# Pressure needed for a chosen mean nearest-neighbour distance in CdSnO2 (P4mm)

I look for the pressure that gives CdSnO2 (P4mm) a mean nearest-neighbour distance of 2.1734 Å, within 0.0007 Å. Method: r2SCAN+rVV10, run in VASP. I can only run the calculation at 0, 1, 2 and 3 GPa.

I start at 3 GPa. It gives 2.1713 Å.

Current result: too low. Because pressure usually brings the atoms closer together, the next setting is 1 GPa. It gives 2.1792 Å.

The last two points, joined by a straight line, put the target near 2.5 GPa. Closest available: 2 GPa. It gives 2.1749 Å.

The search ends without a match. 2 GPa and 3 GPa are neighbouring settings whose results bracket 2.1734 Å, yet both miss the tolerance. I keep 2 GPa as the closest, at 2.1749 Å. Interpolating linearly, 2.1734 Å would be reached at about 2.4 GPa.